Sought: a crystal among 15 point defects in crystals that contain tungsten whose change in volume per atom is 2.675 %, within 0.100 %. The change in volume per atom is obtained with PET-OMat-S+D3(BJ) in UPET, for one candidate at a time.

The following table lists the candidates together with their distance to the site's neighbours, taken from earlier calculations.

| candidate | crystal structure | defect | mean distance to neighbours (Å) |
|---|---|---|---|
| WMo3Se6S2 | Cm | Cr-doped, cell of 24 atoms | 2.4032 |
| WMoS4 | Pmma | Re-doped, cell of 24 atoms | 2.3931 |
| W3MoSe2S6 | Pm | Br-doped, cell of 24 atoms | 2.6147 |
| WS2 | P6_3/mmc | 25% Br, +2.4% biaxial strain in the (0001) plane | 2.6984 |
| W2SeS3 | P-3m1 | 8.33% Nb | 2.5029 |
| WMoTe2S2 | P3m1 | 8.33% Br | 2.6799 |
| WMoSe4 | P-3m1 | As-doped, cell of 36 atoms | 2.5621 |
| W3MoSe3S5 | Cm | As-doped, cell of 24 atoms | 2.5663 |
| WTeS | P-3m1 | As-doped, −2.25% biaxial strain in the (0001) plane, cell of 24 atoms | 2.5825 |
| WMoTe2Se2 | P-6m2 | 25% Bi, +1.2% biaxial strain in the (0001) plane | 2.9145 |
| W3MoSe8 | Pmm2 | P-doped, cell of 24 atoms | 2.4469 |
| W3MoSe4S4 | P-6m2 | 25% P | 2.4282 |
| WMo2Se3S3 | Cm | 16.7% P | 2.4529 |
| WMoTeS3 | P3m1 | Br-doped, cell of 24 atoms | 2.6301 |
| W4Se3S5 | P3m1 | N-doped, cell of 36 atoms | 2.0396 |

For point defects in crystals that contain tungsten, earlier results indicate that the distance to the site's neighbours and the change in volume per atom mostly rise together. Candidates were therefore chosen on this basis. The calculation for the first candidate, P-doped W3MoSe8, yields -0.914 %. Since the value is too low, a candidate with a larger distance to the site's neighbours is chosen. WS2 with 25% Br (2.6984 Å) gives 2.672 %. The target of 2.675 % is matched within the tolerance by this crystal, and the search was closed after two runs.